The task is to find which of 16 films that contain antimony comes to an ionisation energy of 4.87 eV, allowing 0.09 eV. The candidates are calculated with HSE06 in VASP 6.6.1, one at a time. For the relaxation of the crystal structures, PBEsol was used, a different method from the one behind these values. From previous calculations, the band gap is known for all of the candidates. These values are collected in the table.

| candidate | crystal structure | film | band gap (eV) |
|---|---|---|---|
| Ga2InSb2As(11-20) | P3m1 | 8.6 Å | 1.355 |
| Al3Sb2P(110) | Cmc2_1 | 12.5 Å | 1.868 |
| Al2GaSbAs2(11-20) | P3m1 | 6.2 Å | 0.717 |
| In3Sb2As(100) | I-4m2 | 6.8 Å | 0.692 |
| AlGaInSb3(11-20) | P3m1 | 6.6 Å | 0.554 |
| LiSbTe2(10-10) | P-3m1 | 11.1 Å | 1.200 |
| Ca4Sb2Se(11-20) | P-6m2 | 5.0 Å | 1.203 |
| Al5Sb3As2(11-20) | – | 11 Å, As at the surface | 1.850 |
| Be5Sn5Sb6As4(110) | – | 11 Å, As at the surface | 0.475 |
| In5Sb2As3(110) | – | 11 Å, Sb at the surface | 1.025 |
| OsSbSe(100) | P2_1/c | 11.7 Å | 0.529 |
| Na3Sb(0001) | P6_3/mmc | 4.7 Å | 1.110 |
| GaSb(110) | zinc blende | 8.6 Å | 1.165 |
| AlGa2SbAs2(100) | Imm2 | 8.3 Å | 1.395 |
| Al3GaSb3P(010) | Cm | 4.2 Å | 2.129 |
| AlIn2SbAs2(11-20) | P3m1 | 8.6 Å | 1.601 |

For films that contain antimony, previous calculations suggest that a larger band gap usually goes together with a higher ionisation energy. The search made use of this trend.

AlGa2SbAs2(100) is calculated first, with a result of 5.20 eV. Since the result is above the target, a crystal with a smaller band gap is chosen next. This is GaSb(110), whose band gap is 1.165 eV, and it gives 4.91 eV. With 4.91 eV, GaSb(110) is close enough to 4.87 eV, and the search ends after two runs.